### Films that contain tellurium: screening by ionisation energy

The ionisation energy of 14 films that contain tellurium is calculated one candidate at a time, with r2SCAN in VASP 6.6.1, until one comes within 0.05 eV of 5.51 eV. Values of band gap from earlier calculations are available for all candidates and are given below.

| candidate | crystal structure | film | band gap (eV) |
|---|---|---|---|
| Mg2Zn2CdTe5(010) | Imm2 | 8.9 Å | 2.39 |
| GeSn2Te2Se(11-20) | P3m1 | 4.3 Å | 1.10 |
| Zn2TeS(11-20) | R3m | 6.1 Å | 2.21 |
| ZnCd2Hg3Te3S3(010) | Cm | 13.0 Å | 0.85 |
| Cd5Te4S(11-20) | R3m | 9.0 Å | 1.80 |
| GaInTeS2(010) | Imm2 | 15.0 Å | 2.12 |
| Cd4Te2SeS(11-20) | R3m | 8.8 Å | 1.77 |
| TeO2(101) | P4_12_12 | 12.2 Å | 3.05 |
| ZnTe(110) | zinc blende | 17.1 Å | 2.05 |
| HgCdTe2(110) | Pmc2_1 | 4.0 Å | 1.59 |
| InTlTe2(101) | I4/mcm | 10.9 Å | 1.13 |
| Zn4TeSe2S(100) | I-42m | 8.5 Å | 0.85 |
| GeSnTeSe(11-20) | R3m | 6.3 Å | 0.74 |
| Mg2Cd2HgTeSe4(100) | C2 | 9.7 Å | 1.55 |

For films that contain tellurium, a larger band gap has in earlier results usually been accompanied by a higher ionisation energy. The next candidate was selected accordingly. GeSn2Te2Se(11-20) is calculated first and gives 4.92 eV. The result lies below the target, so ZnTe(110), whose band gap is larger at 2.05 eV, is calculated next. It yields 5.40 eV. A linear estimate from the last two results places the target near a band gap of 2.27 eV. The closest remaining candidate is Zn2TeS(11-20) (2.21 eV), which gives 5.76 eV. By a straight line through the last two points, the target corresponds to a band gap of about 2.10 eV. GaInTeS2(010), with 2.12 eV, is the closest of the remaining crystals and gives 5.50 eV. This crystal is therefore the one sought.